Which of 11 crystals of four elements has a minimum direct gap of 2.21 eV, to within 0.10 eV, is determined by calculating one candidate after another with r2SCAN in VASP 6.6.1.

The candidates are listed below together with their volume per atom, taken from earlier calculations.

```
candidate    structure  volume per atom (Å³)
KAgSiF6          F-43m                  15.4
Ba2HfTiO6         P4mm                  13.7
Al2GaSb2P         Imm2                  26.1
HfTi2Pb3O9       P-3m1                  12.9
La2YAlO6          P3m1                  13.8
MgZnCdS3          P3m1                  22.5
AlGa2In3P6          Pm                  22.9
NaHf2BiO6        Fm-3m                  13.5
CaCu2GeTe4         I-4                  30.8
Mg2Pb2Te3Se       Fmm2                  38.1
Hf2SiGeO8         Cmm2                  10.4
```

The choice of the next candidate was guided by earlier results for crystals of four elements, according to which the minimum direct gap mostly falls as the volume per atom rises.

The calculation for La2YAlO6, chosen as the first candidate, gives 3.37 eV. As the value exceeds the target, a candidate with a larger volume per atom is chosen, namely MgZnCdS3 (22.5 Å³), which yields 2.26 eV. This is within the tolerance of the target, 2.21 eV, and this crystal is therefore identified as the one sought. The search ended after two runs.